Among 11 crystals that contain vanadium, we look for one with an effective electron mass of 1.20 mₑ, within 0.06 mₑ, calculating each candidate separately with PBEsol in Quantum ESPRESSO.

Earlier calculations give the minimum direct gap for every candidate, as shown in the table.

```
candidate  structure  minimum direct gap (eV)
VCd2BO6           R3                    2.555
Li2VSbO6         R-3                    2.004
V2Zn2O7         C2/m                    2.136
TaVO5         Pmc2_1                    1.907
V2Te2O9         Fdd2                    2.126
NbVAg2O6       Fm-3m                    0.366
NbVMoO8           Cm                    1.580
VZn2AsO7        C2/m                    2.531
Ca3V2O8         C2/m                    3.567
V2CuHO6           R3                    0.463
Ta3VS10           Pm                    0.812
```

Within crystals that contain vanadium, those with a larger minimum direct gap have mostly shown a larger effective electron mass in earlier results, and this guides the search.

First in line is NbVAg2O6, with a calculated value of 0.28 mₑ. To bring the value up, the search moves to a larger minimum direct gap. With 0.463 eV, V2CuHO6 is chosen, and it gives 1.17 mₑ. The result is close enough to 1.20 mₑ, so this crystal is the one the search was looking for.